### Share of P replaced by As as a control parameter for the lattice parameter a of LiZnP (half-Heusler)

This section describes a search for the share of P replaced by As that brings the lattice parameter a of LiZnP (half-Heusler) to 5.6471 Å, with a tolerance of 0.0100 Å. All runs use LDA in Quantum ESPRESSO. Only the settings 0, 25, 50, 75 and 100 % are available for runs.

Starting at 50 %, the first result is 5.6994 Å. The value obtained so far lies above the target. To determine the direction in which to proceed, a run at 100 % is added, and 5.7956 Å is obtained.

A linear estimate places the target at about 23 %. Since 25 % is the nearest setting available, the next run is made there, with a result of 5.6476 Å. This result is accepted as within the tolerance, and the search is concluded.